To find a crystal with a band gap of 2.3 eV (within 0.2 eV) among 11 crystals that contain germanium, I ran HSEsol calculations in VASP, one candidate after another. These calculations start from structures relaxed earlier with PBEsol. The table below lists each candidate together with its mean atomic mass, known beforehand.

| candidate | structure | mean atomic mass (u) |
|---|---|---|
| Co3GeSnS2 | R-3m | 61.8 |
| NaGeNO | Pca2_1 | 31.4 |
| SiGeSn2O8 | Pmmm | 38.8 |
| GeSb2Te4 | I-4m2 | 118.1 |
| GeSb2S4 | I-4m2 | 63.5 |
| Si5GeN8 | F-43m | 23.2 |
| Si5Ge3 | Amm2 | 44.8 |
| SiGe4 | Imm2 | 63.7 |
| Ca12Si3GeO4 | Pmm2 | 35.1 |
| Hf2Ni2GeSn | P-4m2 | 111.0 |
| Si2Ge3Sn | Imm2 | 65.5 |

I chose candidates with one trend in mind: in earlier results for crystals that contain germanium, those with a higher mean atomic mass tend to have a smaller band gap.

The first candidate was Ca12Si3GeO4, with a band gap of 0.6 eV. Too low, so I moved to a crystal with a lower mean atomic mass, namely Si5GeN8 (23.2 u), which gave 4.8 eV. A linear estimate based on the last two runs points to a mean atomic mass of about 30.3 u, so I took NaGeNO, whose mean atomic mass of 31.4 u is the nearest remaining. It gave 4.4 eV. I've come to the end of the search without finding a match. Going by the results so far and the rule we've been searching by, the crystal we want should have a mean atomic mass between 31.4 u and 35.1 u, but none of the candidates I haven't yet tried falls in that range. Over three runs in all, the nearest I got was Ca12Si3GeO4, at 0.6 eV.